### Matching a set band gap within crystals that contain chlorine

For 9 crystals that contain chlorine, the question is which one has a band gap of 6.5 eV, give or take 0.2 eV. The band gap of each candidate is calculated in turn with HSE06@PBE in GPAW. Before these calculations, the crystal structures had been relaxed with PBE+D3(BJ).

For each candidate, the table gives the mean atomic mass, which is known beforehand.

```
candidate  structure  mean atomic mass (u)
MgCdCl4         C2/m                 46.42
LiYPCl           R3m                 40.57
ZrCl2            R3m                 54.04
Ag4I3Cl         P3m1                105.95
Ca2BrCl3        P3m1                 44.40
BeCl2           Ibam                 26.64
CaMg2Cl6        C2/m                 33.49
BaCl2       fluorite                 69.41
Bi2BrClO2     P2_1/m                 94.22
```

Among crystals that contain chlorine, a higher mean atomic mass has mostly gone with a smaller band gap in earlier results, and the search uses this as a guide.

The search begins with LiYPCl, which gives 2.7 eV. The result falls short of the target. Moving to a lower mean atomic mass, the next candidate is BeCl2 (26.64 u), which gives 7.9 eV. A linear estimate from the last two results gives a mean atomic mass of about 30.39 u. With 33.49 u, CaMg2Cl6 is the closest of the remaining crystals, and it yields 6.6 eV. The search ends here, since this crystal meets the target of 6.5 eV.